Among 13 crystals of four elements, we look for one with an effective electron mass of 0.30 mₑ within 0.03 mₑ. The effective electron mass is calculated for one candidate at a time with HLE17 in VASP. The crystal structures had been relaxed beforehand with a different method, HSE06.

Previous calculations give the band gap of all candidates. They are shown in the following table.

| candidate | band gap (eV) |
|---|---|
| Y2ScCu3O6 (C2/m) | 3.2 |
| AlCdSbSe (R3m) | 1.2 |
| SrAgBiSe3 (P2_1/m) | 1.3 |
| Al2Cu2SeS3 (C2) | 2.6 |
| SrCaGe2O6 (Pmma) | 0.8 |
| AlGaCu2Se4 (I-4) | 1.3 |
| ScInAg2S4 (P222_1) | 2.1 |
| Mg2ZnCdTe4 (Cm) | 2.1 |
| AlGaAu2Se4 (I-4) | 0.5 |
| Al2Au2SeS3 (C2) | 2.2 |
| GaCdSbSe (R3m) | 0.4 |
| SrCaGe2O6 (P4/mmm) | 0.9 |
| ScInAg2S4 (I-4) | 2.2 |

For crystals of four elements, earlier results link the band gap to the effective electron mass. Those with a larger band gap mostly have a larger effective electron mass. The search makes use of this trend.

The first calculation, for SrCaGe2O6 (Pmma), gives 0.21 mₑ. Too low a result calls for a larger band gap. The candidate SrCaGe2O6 (P4/mmm), at 0.9 eV, gives 0.18 mₑ. The value for SrCaGe2O6 (P4/mmm) went the wrong way. This shows that the band gap is not the only factor. Since the value is too low, AlCdSbSe is taken next for its larger band gap of 1.2 eV. The result is 0.13 mₑ. The rule of thumb fails for AlCdSbSe, whose result moved away from the target. The band gap does not account for everything. Since the value is too low, SrAgBiSe3 is taken next for its larger band gap of 1.3 eV. The result is 0.32 mₑ. This crystal is the one that was sought. Its value matches the target of 0.30 mₑ within the tolerance.